Problem: from 10 crystals of space group Pm, find a crystal with an effective electron mass of 0.352 mₑ (tolerance 0.020 mₑ). The effective electron mass is computed with vdW-DF-cx in SIESTA 5.4.2 for one candidate at a time. Before these calculations, the structures had been relaxed with a different method, PBEsol.

Earlier calculations give the following values of band gap for the candidates.

| candidate | band gap (eV) |
|---|---|
| Ba2SrTi3O9 | 2.05 |
| HfSi2SnO8 | 2.19 |
| BaSrTi2O6 | 2.00 |
| Ge2SnN4 | 1.13 |
| Al2Ga2SbAs3 | 0.70 |
| SiGe5N8 | 2.55 |
| Si2SnPbO8 | 0.66 |
| ScAl4Ga2InO12 | 2.88 |
| Si2GeSnO8 | 2.11 |
| SiGe4SnN8 | 1.92 |

Earlier results for crystals of space group Pm show that those with a larger band gap mostly have a larger effective electron mass. This guides the choice of candidates.

1. First, Al2Ga2SbAs3 is calculated, with an effective electron mass of 0.080 mₑ.
2. This is too low, so a crystal with a larger band gap is taken next: SiGe4SnN8, with 1.92 eV. It gives 0.262 mₑ.
3. The last two points, taken on a straight line, give about 2.52 eV as the band gap for the target. The nearest remaining crystal is SiGe5N8, at 2.55 eV, and it yields 0.305 mₑ.
4. The value is too low. Moving to a larger band gap, we calculate ScAl4Ga2InO12, whose band gap is 2.88 eV, and obtain 0.358 mₑ.

With a result this close to 0.352 mₑ, this crystal is the one looked for, and the search is complete.